**Searching among crystals that contain lanthanum for a target effective hole mass**

We screen 11 crystals that contain lanthanum for an effective hole mass of 0.416 mₑ, allowing 0.030 mₑ, with sequential LDA calculations in FLEUR MaX-R8.1. Before computing these values, we optimize the structures with PBE.

Earlier calculations provide the minimum direct gap of each candidate, listed in the following table.

```
candidate          minimum direct gap (eV)
Li3LaSbP (P3m1)                       0.95
La4N3F3 (P2/m)                        1.03
LaLuAl2O6 (Imm2)                      4.38
LaLuAl2O6 (I-42m)                     3.79
LaScAl2O6 (Imm2)                      3.64
La2TiPbO6 (R-3)                       2.16
LaZnPO (P4/nmm)                       0.48
LaBeSbO (P4/nmm)                      0.57
LaYGa2O6 (P4/mmm)                     3.06
Li3LaAsP (P3m1)                       0.84
KLaTeS (R3m)                          2.10
```

The choice follows a trend from earlier results: among crystals that contain lanthanum, a larger minimum direct gap mostly comes with a larger effective hole mass. The search begins with KLaTeS, which yields 0.605 mₑ. A smaller minimum direct gap should lower the result, so we calculate La4N3F3, with 1.03 eV, and find 1.583 mₑ. Against expectation, the result for La4N3F3 is further from the target, so the minimum direct gap gives only partial guidance. We keep searching. To bring the value down, we move to LaZnPO, which has a smaller minimum direct gap (0.48 eV). Its result is 0.397 mₑ. The crystal thus meets the target of 0.416 mₑ, and no further candidate is needed.